Finding the biaxial strain in the (0001) plane that gives CdCu2SnO4 (P-3m1) a target density

Calculations with PBEsol in VASP are used to find out at which biaxial strain in the (0001) plane the density of CdCu2SnO4 (P-3m1) equals 5.97 g/cm³, to within 0.01 g/cm³. Calculations are possible at 0, +1.2, +2.4 and +3.6 %. Settings in between these values are not covered.

At 0 %, the first calculation gives 6.06 g/cm³. A result that is too high can be corrected with a known relation, namely that stretching a crystal usually lowers its density. Following it, the search continues at +2.4 %, which gives 5.88 g/cm³.

A straight line through the last two runs reaches the target at about +1.2 %. The nearest available setting is +1.2 %, which gives 5.97 g/cm³. The search is complete after three runs, because this value is within the tolerance.